Find the pressure for which the band gap of AsI3 (R-3) equals 3.287 eV, within 0.020 eV. The calculations use B3PW91 and run in PySCF. The atomic positions and cells had already been relaxed with r2SCAN+D3(BJ). Only the following settings can be computed: 0, 1, 2 and 4 GPa.

First, a run at 2 GPa. This gives 2.998 eV.

This is too low. One run does not show which way to go. So a second run is made at 0 GPa. It gives 3.283 eV.

This value is close enough to the target of 3.287 eV. The search stops here.